Which biaxial strain in the (0001) plane gives GaBAsP (R3m) the wanted minimum direct gap

This entry looks for the biaxial strain in the (0001) plane at which GaBAsP (R3m) has a minimum direct gap of 0.789 eV, within 0.020 eV. The runs use optB88-vdW in SIESTA. Runs are available only at -1.2, 0, +1.2 and +2.4 %.

First run: 1.088 eV at 0 %. The value is above the target. A second run at +1.2 % is needed to find the direction. It gives 0.941 eV.

By a straight line through the last two results, the target lies at about +2.4 %. +2.4 % is the nearest setting that can be used. It gives 0.802 eV. The search ends here, after three runs. The result is within the tolerance.